Target: a maximum zone-centre phonon frequency without LO shift of 473 cm⁻¹ for FeRuS4 (P2/m), with a tolerance of 1 cm⁻¹. We vary the biaxial strain in the (010) plane and calculate each case with PBEsol in VASP 6.6.1. Only 0, +0.5, +1 and +1.5 % are possible settings for a run here.

We start at +1.5 % and get 462 cm⁻¹. The first run used a setting at the end of the range. Its result was too low. Only settings on one side remain. The next run uses +1 %. It gives 467 cm⁻¹. A linear estimate through the last two runs points to about +0.40 %. We run the nearest setting, +0.5 %, and obtain 473 cm⁻¹. That is inside the tolerance. No further runs are needed.